## Volume per atom of B4SbAsP2 (Pmm2) as a function of strain along [001] under uniaxial stress

Using VASP 6.6.1 with r2SCAN, runs for B4SbAsP2 (Pmm2) at different values of strain along [001] under uniaxial stress are made until the volume per atom comes within 0.010 Å³ of 13.701 Å³. Of all possible settings, only -1, 0, +1 and +2 % can be used in a run.

At +2 %, the first calculation returns 13.787 Å³.

Result too high at this point. It is known that stretching a crystal usually gives it more volume. Following that, 0 % was tried and gave 13.612 Å³.

From the last two runs, a linear estimate gives roughly +1.0 %. The closest setting that can be run is +1 %, and it yields 13.698 Å³.

+1 % gives 13.698 Å³, which meets the target of 13.701 Å³. That ends the search, after three runs.